We run the unnamed code with r2SCAN at several values of the pressure until the minimum direct gap of NaMgF3 (cubic perovskite) lies within 0.03 eV of 7.44 eV. We restrict the calculations to the settings -2, -1, 0, 3, 7, 15, 30, 50, 75 and 100 GPa, since the setup admits no others.

We begin with a run at −2 GPa. It gives 7.38 eV. The first run uses the outermost setting and returns a value that is too low, so every remaining candidate lies on one side of it. The next run uses 0 GPa and gives 7.52 eV. The last two runs define a line that meets the target at roughly −1.1 GPa. We take the nearest setting, −1 GPa, and get 7.45 eV. This is close enough to the target of 7.44 eV, and the protocol ends after three runs.